We search 11 crystals that contain cadmium for a band gap of 3.918 eV within 0.100 eV. The band gap of each candidate is calculated separately with HSE03 in the unnamed plane-wave code. All crystal structures had previously been relaxed using PBEsol.

For all candidates, the mean atomic mass is known in advance, as listed below.

| candidate | structure | mean atomic mass (u) |
|---|---|---|
| MgCd4O5 | Cm | 55 |
| Mn3CdGe2 | P6/mmm | 70 |
| ZnCdO2 | P-4m2 | 52 |
| Cd3BN3 | P4/mmm | 56 |
| MnCdC2O6 | R-3 | 29 |
| CdSnTe2 | R-3m | 122 |
| MgCdO2 | R-3m | 42 |
| MgCd7O8 | P3m1 | 59 |
| Mg5Cd2O7 | C2/m | 33 |
| ZnCdHg4Te6 | Cm | 145 |
| ZnCdO2 | Pmn2_1 | 52 |

We rely on a trend found in earlier results for crystals that contain cadmium. A higher mean atomic mass there mostly comes with a smaller band gap. This trend informs which candidate to try.

1. Candidate 1 is MgCd4O5. Its band gap is 1.289 eV.
2. Too low a result calls for a lower mean atomic mass. The candidate Mg5Cd2O7, at 33 u, gives 2.939 eV.
3. This result is too low, so the next candidate should have a lower mean atomic mass. It is MnCdC2O6, with a mean atomic mass of 29 u, and gives 3.968 eV.

This value is within the tolerance. The search ends with this crystal, after three runs.